The question was which of 10 crystals of space group R-3m had a density of 5.604 g/cm³, within 0.100 g/cm³. The density was calculated for one candidate at a time with LAK in VASP.

The search made use of the mean atomic mass, known for every candidate, as listed in the following table.

```
candidate,mean atomic mass (u)
ZnPbS2,84.17
SiSn,73.40
LiInSe2,69.93
Ca2N,31.39
GaAgO2,52.40
Ni3Cu3Sn2,75.52
CsPt2S3,103.21
MgCd3,90.38
TiVN2,31.71
TiNbC2,41.20
```

The choice was guided by earlier results for crystals of space group R-3m, in which a higher mean atomic mass mostly went with a higher density. For the first candidate, TiNbC2, the calculation gave a density of 6.191 g/cm³. The value exceeded the target, and TiVN2, whose mean atomic mass of 31.71 u was lower, was calculated next. It gave 5.641 g/cm³. This crystal therefore matched the target of 5.604 g/cm³, and the search was complete after two runs.